Exercise: searching films that contain potassium for a wanted work function

The task is to find, among 9 films that contain potassium, a crystal whose work function is 3.156 eV. A deviation of 0.080 eV is allowed. The calculations use PBE in Quantum ESPRESSO 7.5, one crystal after another. Earlier calculations give the mean nearest-neighbour distance of each candidate. They are listed below.

\begin{tabular}{lrrr}
\hline
candidate & crystal structure & film & mean nearest-neighbour distance (Å) \\
\hline
K5AuSb2(10-10) & R-3m & 6.9 Å & 3.1243 \\
K2InTl(110) & F-43m & 5.8 Å & 3.2016 \\
KFe2As2(101) & I4/mmm & 7.2 Å & 2.5245 \\
KPb2(110) & – & 11 Å, Pb at the surface & 3.2742 \\
KIn4(100) & I4/mmm & 4.9 Å & 3.1347 \\
KMg2(110) & – & 11 Å, Mg at the surface & 3.7102 \\
KMnS2(001) & C2/c & 9.7 Å & 2.4473 \\
K2Ba3Sr3(11-20) & R3m & 10.6 Å & 4.2092 \\
KBiO3(11-20) & R-3c & 9.1 Å & 2.2020 \\
\hline
\end{tabular}

Earlier results for films that contain potassium show that those with a larger mean nearest-neighbour distance mostly have a smaller work function. We use this to choose the next candidate.

The first candidate is KBiO3(11-20). Its work function comes out as 6.256 eV. The result lies above the target. So we turn to KMg2(110), which has a larger mean nearest-neighbour distance of 3.7102 Å. Its value is 3.137 eV. This is the crystal sought. We found it after two runs.